Searching indium-doped crystals for a wanted substitution energy

To find which of 13 indium-doped crystals comes within 0.080 eV of a substitution energy of 1.177 eV, I ran PET-OMat-S in UPET 0.3.1 for one candidate at a time.

Below is the change in volume per atom of each candidate, taken from earlier calculations.

| candidate | crystal structure | defect | change in volume (%) |
|---|---|---|---|
| SnPb5Se6 | P2/m | In-doped, cell of 24 atoms | −1.31 |
| Y3Ti3Al2C2 | P4mm | In-doped, cell of 30 atoms | 0.55 |
| Si7Ge | Pm | In-doped, cell of 32 atoms | 1.66 |
| SiC | zinc blende | In-doped, cell of 54 atoms | 2.04 |
| TaNbSi2C4 | P3m1 | In-doped, cell of 32 atoms | 2.84 |
| AlFe3 | Fm-3m | In-doped, cell of 32 atoms | 2.20 |
| Ge | P6_3/mmc | In-doped, −2% biaxial strain in the (0001) plane, cell of 36 atoms | 0.72 |
| MgZn2CdS4 | R3m | In-doped, cell of 32 atoms | 1.75 |
| TaSiC2 | P3m1 | In-doped, cell of 36 atoms | 0.61 |
| RbCdF3 | cubic perovskite | In-doped, cell of 35 atoms | −0.01 |
| Si2GeSn | Pmm2 | In-doped, cell of 24 atoms | 2.13 |
| AgSnSe2 | R-3m | In-doped, cell of 28 atoms | −0.40 |
| ZnCd2S3 | P3m1 | In-doped, cell of 24 atoms | 0.79 |

Earlier results for indium-doped crystals point to a rule that holds for most of them: a larger change in volume per atom goes with a higher substitution energy. The candidates were picked on that basis.

In-doped TaNbSi2C4 comes first. The calculation gives 1.747 eV.

The value is too high, so a smaller change in volume per atom is needed. In-doped AlFe3, at 2.20 %, gives 1.691 eV.

Too high. I moved to a smaller change in volume per atom with In-doped Si7Ge (1.66 %), which gives 1.224 eV.

So this crystal is the one that was wanted, and no further candidates need to be checked.